Calculations with PBE+D3(BJ) in VASP were used to establish at which biaxial strain in the (001) plane the volume per atom of Sn2Se3S (P2/m) comes to 25.450 Å³, with a tolerance of 0.030 Å³. Calculations are available only at 0, +1.2, +2.4 and +3.6 %.

An initial calculation at +2.4 % resulted in 25.289 Å³.

It is known that stretching a crystal usually gives it more volume. Because the current value is too low, +3.6 % was chosen next, and it yielded 25.437 Å³. With this result inside the tolerance, the search was concluded after two runs.